**The search for a given work function among films with (100) faces**

Calculations with PBE in GPAW are used to find, among 13 films with (100) faces, a crystal with a work function of 4.734 eV, within 0.070 eV. The candidates are treated one at a time. The mean nearest-neighbour distance of each candidate is known from earlier calculations and is listed in the following table.

| candidate | crystal structure | film | mean nearest-neighbour distance (Å) |
|---|---|---|---|
| Na4PdPtAs4(100) | C2/m | 6.8 Å | 2.712 |
| TiCoSi(100) | Pnma | 12.2 Å | 2.357 |
| V2SeO3(100) | – | 9 Å, Se at the surface | 1.948 |
| TiPt(100) | Pmma | 11.6 Å | 2.699 |
| Al2Co3Si(100) | – | 8 Å, Si at the surface | 2.403 |
| ZrSnTe(100) | P4/nmm | 10.3 Å | 2.965 |
| NiPtGe(100) | I-4m2 | 7.7 Å | 2.418 |
| WMoSi4(100) | C2/m | 7.9 Å | 2.551 |
| Li2Mg(100) | Cmcm | 12.2 Å | 2.868 |
| Ta2Al3Ga3(100) | – | 8 Å, Ga at the surface | 2.724 |
| NbSiAs(100) | P4/nmm | 3.5 Å | 2.523 |
| WO2(100) | rutile | 15.0 Å | 1.950 |
| MnFe6(100) | C2/m | 4.4 Å | 2.420 |

In selecting candidates, use is made of the observation, based on earlier results for films with (100) faces, that a larger mean nearest-neighbour distance is mostly associated with a smaller work function. For TiPt(100), the first crystal considered, the work function comes out as 4.225 eV. To raise the result, a candidate with a smaller mean nearest-neighbour distance is selected, namely NbSiAs(100) (2.523 Å). It yields 4.274 eV. The result is below the target, which points to a crystal with a smaller mean nearest-neighbour distance. For TiCoSi(100), with a mean nearest-neighbour distance of 2.357 Å, the value obtained is 4.806 eV. A linear estimate from the last two results puts the target near a mean nearest-neighbour distance of 2.379 Å. The closest remaining candidate is Al2Co3Si(100) (2.403 Å), which yields 4.459 eV. After four runs, the search ends without a match. The results so far, read together with the rule that guided the search, place the wanted crystal at a mean nearest-neighbour distance between 2.357 Å and 2.403 Å. However, none of the remaining candidates falls within this interval. The closest result was that of TiCoSi(100), at 4.806 eV, against a target of 4.734 eV.